Here we look for a crystal among 11 crystals of two elements with a band gap of 4.314 eV, within 0.100 eV, calculating the band gap with revPBE+D3 in GPAW candidate by candidate. Before these calculations, all structures had been relaxed with PBE. For every candidate, the mean atomic mass is known in advance. Here it is:

```
candidate,mean atomic mass (u)
Cu2Te (I4_1/amd),84.90
Si3N4 (P6_3/m),20.04
Mg3Sn (Cmmm),47.91
In3Sn (Cmmm),115.79
SnC (zinc blende),65.36
In2O3 (C2/m),55.53
Si3N4 (Fd-3m),20.04
Cu2Te (C2/c),84.90
Cu2Te (antifluorite),84.90
Cu2Te (Imm2),84.90
ZnS (zinc blende),48.72
```

Among crystals of two elements, a higher mean atomic mass has mostly gone with a smaller band gap in earlier results. That is a useful guide for picking the next candidate. The first candidate is Mg3Sn, and its band gap comes out as 0.000 eV. That is too low, so the next candidate has a lower mean atomic mass: Si3N4 (P6_3/m), with 20.04 u. It gives 4.304 eV. That matches 4.314 eV within the tolerance, so this crystal is the one sought, found after two runs.